# Search over pressure for a chosen minimum direct gap of Ba2CaTeO6 (Fm-3m)

Target: a minimum direct gap of 6.3 eV for Ba2CaTeO6 (Fm-3m), within 0.1 eV. Calculations with PBE0@PBE in GPAW search over pressure. Structural relaxation used a different method, PBEsol. Available settings for runs: 0, 3, 6 and 12 GPa, and none in between.

At 3 GPa, the result is 6.1 eV. One run cannot tell which way raises the value. A run at 12 GPa gives 6.7 eV.

A linear estimate from the last two runs puts the target near 6.0 GPa. The closest setting, 6 GPa, yields 6.3 eV. This is within tolerance of the target, 6.3 eV, and the search ends after three runs.